Finding a wanted Debye temperature among crystals of space group R3

Among 13 crystals of space group R3, one with a Debye temperature of 370 K is sought. The tolerance is 10 K. Candidates are calculated one after the other with MACE-MPA-0 in MACE 0.3.16.

The table below shows the volume per atom for each candidate. These values come from earlier calculations.

```
candidate      volume per atom (Å³)
K2NbBiO6                     16.901
RbLiBi2O6                    14.942
AlGa2InO6                    10.353
LiCuIr2O6                    10.267
TiIn3O6                      12.636
Ni2CuTeO6                    10.822
Ru4Si3Pb                     14.999
ScAl2GaS6                    18.724
FeNi3Si4                     10.938
Lu2ScAlO6                    11.884
Ti3Ag2P6TeO24                13.736
Mg2NbGeO6                    10.834
Mg2ZrSiO6                    10.320
```

Earlier results for crystals of space group R3 show a trend. Those with a larger volume per atom mostly have a lower Debye temperature. This guides the choice. The rule applies only to crystals of space group R3. Mg2NbGeO6 is calculated first. Its Debye temperature is 561 K. The result is above the target. So a crystal with a larger volume per atom comes next: Ru4Si3Pb, at 14.999 Å³. It yields 371 K. That is the crystal looked for. No further candidates are needed.